The search covers 11 films that contain titanium, with a target ionisation energy of 5.76 eV and a tolerance of 0.10 eV. Calculations are made with PBE in GPAW 26.7.0, one candidate at a time.

The table below lists the band gap of every candidate, as obtained in earlier calculations.

| candidate | crystal structure | film | band gap (eV) |
|---|---|---|---|
| KLaTi2O6(100) | I-42m | 5.5 Å | 3.039 |
| Sr2HfTiO6(100) | I4/m | 11.3 Å | 2.987 |
| Zr3Ti3Se4O8(001) | – | 8 Å, Se at the surface | 1.017 |
| TiO2(001) | rutile | 5.9 Å | 2.724 |
| HfTi2Si3C6(010) | Cm | 14.5 Å | 0.519 |
| Ti2O3(100) | Pnma | 3.9 Å | 0.505 |
| TiBrCl(100) | P4/nmm | 11.5 Å | 0.546 |
| TiSnPb2O6(100) | I4/m | 8.5 Å | 1.721 |
| TiSiO4(110) | I4_1md | 6.6 Å | 2.121 |
| TiGeO4(010) | Cmmm | 16.3 Å | 1.053 |
| TiSi3C4(11-20) | P3m1 | 7.8 Å | 0.803 |

In choosing among the candidates, use is made of the observation that, for films that contain titanium, a larger band gap mostly goes with a higher ionisation energy. HfTi2Si3C6(010) is calculated first, giving 4.19 eV. This is too low, so a crystal with a larger band gap is taken next: TiSnPb2O6(100), with 1.721 eV. It gives 5.83 eV. This crystal is therefore the one that was sought, and the search ends.